The task is to find the biaxial strain in the (0001) plane at which HfMo3N4 (P-3m1) has a density of 10.753 g/cm³, within 0.040 g/cm³. For this, calculations are made with PBE in VASP. Runs are restricted to a fixed set of settings, namely -4.5, -3, -1.5 and 0 %.

The search is started at -4.5 %, where 11.022 g/cm³ is obtained. So far the result is too high. It is known that stretching a crystal usually lowers its density. Accordingly, -3 % is tried next, and 10.776 g/cm³ is obtained. At -3 %, 10.776 g/cm³ is obtained, which is close enough to 10.753 g/cm³. In total, two runs were needed.